At what biaxial strain in the (001) plane does SiO2 (rutile) reach a strain normal to the plane of -1.1 %, within 0.1 %? Calculations with BKS in LAMMPS 22 Jul 2025 can answer that, as follows. The set of settings is fixed at -2, -1, +1 and +2 %, and runs outside that set are not possible.

The first calculation is at -1 % and yields 0.6 %. The value so far is too high. Since a crystal that is stretched in a plane usually gets thinner across it, the next setting to try is +1 %, which gives -0.6 %. From a straight line through the two most recent results, the target should be at about +1.8 %. The run at +2 %, as close as possible to that, gives -1.1 %. That falls within the tolerance around the target, which ends the search.

For reference, the table below lists every run from above in the order they were run.

| strain (%) | normal strain (%) |
|---|---|
| -1 | 0.6 |
| 1 | -0.6 |
| 2 | -1.1 |